Strain along [100] under uniaxial stress required for a given uniaxial stress of CaHfCd6 (P4/mmm)

Calculations with PBEsol in VASP determine which strain along [100] under uniaxial stress brings the uniaxial stress of CaHfCd6 (P4/mmm) to −0.766 GPa, within 0.200 GPa. Only the settings -1.6, -0.8, +0.8 and +1.6 % are accessible to the calculations.

The search starts at +1.6 %, which gives 1.359 GPa. With the result too high, the search turns to the side indicated by physics: more stretching needs more tensile stress. Accordingly, −0.8 % is run next and returns −0.821 GPa. With this result inside the tolerance of the target, the search is complete. Interpolation between the runs places an exact value of −0.766 GPa at about −0.739 %.